### Finding the pressure that gives MgGeAs2 (I-42d) a chosen maximum zone-centre phonon frequency without LO shift

The task is to find the pressure at which MgGeAs2 (I-42d) has a maximum zone-centre phonon frequency without LO shift of 319.50 cm⁻¹, to within 2.00 cm⁻¹. The calculations use HSE06 in the unnamed code. Only the following settings are available for runs: 0, 1.5, 3 and 4.5 GPa.

A first calculation at 0 GPa yields 294.55 cm⁻¹. An initial calculation at the limit of the range gave a value below the target. Only settings in one direction are therefore left, and 3 GPa follows with 313.83 cm⁻¹.

If the value changes linearly, the target lies at about 3.9 GPa. So we take 4.5 GPa, the nearest setting, and find 322.64 cm⁻¹. The available settings 3 GPa and 4.5 GPa are neighbours, and the target of 319.50 cm⁻¹ lies between their results, yet neither result is within the tolerance. The closest of the two is 4.5 GPa, with 322.64 cm⁻¹. A straight line between the two results reaches the target at about 4.0 GPa.